Matching a required entropy at 298 K within crystals of space group P-4m2

This entry records a search among 8 crystals of space group P-4m2 for one with an entropy at 298 K of 35.0 J/(K·mol of atoms), within 0.4 J/(K·mol of atoms). Candidates are calculated one after another with PBEsol, using VASP 6.6.1. The candidates and their volume per atom, taken from earlier calculations, are shown below.

| candidate | volume per atom (Å³) |
|---|---|
| Si2GeSn | 24.00 |
| MgZnTe2 | 30.62 |
| MgZnS2 | 20.84 |
| Si5Ge3 | 20.94 |
| GaInP2 | 22.63 |
| MgZnSe2 | 24.24 |
| LuYNi2Sb2 | 20.14 |
| Ga2PN | 15.37 |

For crystals of space group P-4m2, previous results suggest that the entropy at 298 K is mostly higher when the volume per atom is larger, and the candidates are chosen with this in mind.

The first candidate is MgZnS2, with an entropy at 298 K of 27.8 J/(K·mol of atoms). The value is below the target. The next candidate has a larger volume per atom: MgZnSe2, at 24.24 Å³, which gives 34.9 J/(K·mol of atoms). With this result the crystal sought has been found, and the search ends.